## Finding the share of Pt replaced by Au that gives TiPt8 (I4/mmm) a target lattice parameter a

We search for the share of Pt replaced by Au that brings the lattice parameter a of TiPt8 (I4/mmm) to 8.432 Å ± 0.003 Å. All runs use PET-MAD-S 1.6 in UPET. The choice of setting is limited to 0, 4.17, 6.25 and 12.5 %.

First run: 0 %, giving 8.375 Å. The first run was at an end of the available range, and the result came out too low. This leaves settings on one side only. The next choice is 6.25 %, which gives 8.400 Å.

Drawing a straight line through the last two results gives about 14.2 %. At 12.5 %, the nearest setting, the result is 8.430 Å. That is close enough to 8.432 Å. No further runs are needed.